Among 14 films with (11-20) faces, we seek a surface energy of 0.9 J/m², allowing a deviation of 0.1 J/m². Calculations with PBEsol in the unnamed plane-wave code proceed one candidate at a time. The following table gives, for every candidate, the mean nearest-neighbour distance known from earlier calculations.

<table>
<tr><th>candidate</th><th>crystal structure</th><th>film</th><th>mean nearest-neighbour distance (Å)</th></tr>
<tr><td>Al2Ga3SbP4(11-20)</td><td>R3m</td><td>5.9 Å</td><td>2.37</td></tr>
<tr><td>InHgPSe(11-20)</td><td>R3m</td><td>8.4 Å</td><td>2.51</td></tr>
<tr><td>KHgAs(11-20)</td><td>P6_3/mmc</td><td>9.0 Å</td><td>2.78</td></tr>
<tr><td>Si4GeC(11-20)</td><td>P3m1</td><td>3.6 Å</td><td>2.05</td></tr>
<tr><td>Zn4HgTe2Se3(11-20)</td><td>R3m</td><td>6.2 Å</td><td>2.48</td></tr>
<tr><td>GeSnPb3C3(11-20)</td><td>P3m1</td><td>5.9 Å</td><td>2.12</td></tr>
<tr><td>Ga2InSb2As(11-20)</td><td>P3m1</td><td>6.5 Å</td><td>2.59</td></tr>
<tr><td>SiC(11-20)</td><td>R3m</td><td>7.7 Å</td><td>1.75</td></tr>
<tr><td>AlGa4P2N3(11-20)</td><td>R3m</td><td>6.8 Å</td><td>2.00</td></tr>
<tr><td>MoSiC2(11-20)</td><td>P3m1</td><td>4.6 Å</td><td>1.86</td></tr>
<tr><td>YAlO3(11-20)</td><td>R-3c</td><td>7.9 Å</td><td>1.93</td></tr>
<tr><td>LaYAl6(11-20)</td><td>P-6m2</td><td>16.1 Å</td><td>2.83</td></tr>
<tr><td>GeSn3C2(11-20)</td><td>P3m1</td><td>7.5 Å</td><td>2.23</td></tr>
<tr><td>Mg2ZnO3(11-20)</td><td>P-3m1</td><td>6.0 Å</td><td>2.00</td></tr>
</table>

The choice of the next candidate follows a trend seen in earlier results for films with (11-20) faces: a larger mean nearest-neighbour distance mostly comes with a lower surface energy. A first calculation, for Mg2ZnO3(11-20), returns 2.0 J/m². Since the result exceeds the target, the next candidate has a larger mean nearest-neighbour distance. We take Zn4HgTe2Se3(11-20) (2.48 Å) and find 0.3 J/m². From a linear estimate through the last two points, the target requires a mean nearest-neighbour distance near 2.31 Å. The nearest remaining candidate is Al2Ga3SbP4(11-20), at 2.37 Å, which gives 0.8 J/m². This is the crystal the search looks for, and the search ends after three runs.